We looked for a crystal among 13 crystals with the half-Heusler structure whose maximum zone-centre phonon frequency without LO shift is 228.9 cm⁻¹, within 4.0 cm⁻¹, calculating one candidate at a time using r2SCAN in VASP 6.6.1.

For reference, here is the bulk modulus of every candidate, taken from previous calculations.

| candidate | bulk modulus (GPa) |
|---|---|
| ScNiBi | 99 |
| LuNiSb | 106 |
| InNiBi | 82 |
| YNiBi | 87 |
| NbCoSi | 207 |
| YInPd | 81 |
| HfNiSn | 139 |
| KNaSe | 21 |
| YPtSb | 108 |
| YCdPd | 76 |
| ScPtSb | 124 |
| ZrCoAs | 164 |
| ScNiSb | 113 |

Among crystals with the half-Heusler structure, a higher bulk modulus has mostly gone with a higher maximum zone-centre phonon frequency without LO shift in earlier results, and the search uses this.

1. First in line is ZrCoAs. Its maximum zone-centre phonon frequency without LO shift is 252.7 cm⁻¹.
2. The result lies above the target. We therefore moved to a lower bulk modulus and tried HfNiSn (139 GPa), which gives 227.9 cm⁻¹.

This crystal meets the target of 228.9 cm⁻¹ and is the one we wanted. The search took two runs.